Finding the biaxial strain in the (001) plane that gives MgZnO2 (Cm) the wanted density

At what biaxial strain in the (001) plane does MgZnO2 (Cm) reach a density of 4.339 g/cm³, within 0.007 g/cm³? To find out, I run calculations with PBEsol in VASP 6.6.1. For reference, the settings that can be run are -3, -2, -1 and 0 %. Values in between cannot be computed directly.

Starting at 0 %, the calculation gives 4.258 g/cm³. So far the result is too low. It is known that stretching a crystal usually lowers its density. That points to −1 % as the next setting, and it gives 4.299 g/cm³. A linear estimate from the last two points puts the target near −2.0 %. I run at −2 %, the closest setting, and get 4.343 g/cm³. This meets the target of 4.339 g/cm³ within the tolerance, which ends the search.